Setting the pressure to match a wanted mean nearest-neighbour distance for Ti2SnPb3O9 (P4/mmm)

This search looks for the pressure that brings the mean nearest-neighbour distance of Ti2SnPb3O9 (P4/mmm) to 2.104 Å within 0.002 Å, using VASP 6.6.1 with PBEsol. Calculations are possible at 0, 3, 6 and 12 GPa, and at no other settings.

The first run, at 0 GPa, gives 2.125 Å. The current result is too high. It is known that pressure usually brings the atoms closer together, so the search continues with 6 GPa. This gives 2.104 Å. The run at 6 GPa gives 2.104 Å, which is close enough to 2.104 Å. That completes the search in two runs.